This search aimed to find the shear strain between [100] and [010] that brings the band gap of GaAl3N4 (Pm) to 3.990 eV, within 0.006 eV. All runs used SCAN in VASP. All calculations started from structures that had been relaxed with r2SCAN. Calculations could be set up at 0, +1.2, +2.4 and +3.6 % and at no other settings.

The search began at 0 %. The result was 4.106 eV.

After the first run at the end of the range gave too high a value, the only settings left were on one side of it. We ran +2.4 % next. The result was 4.031 eV.

Following a straight line through the last two points, the target should be reached near +3.7 %. We used +3.6 %, the nearest available setting, and obtained 3.990 eV.

It lay within the tolerance, and the search stopped there.

The table below lists every run in the order it was carried out.

```json
[
  {"strain (%)": 0, "band gap (eV)": 4.106},
  {"strain (%)": 2.4, "band gap (eV)": 4.031},
  {"strain (%)": 3.6, "band gap (eV)": 3.990}
]
```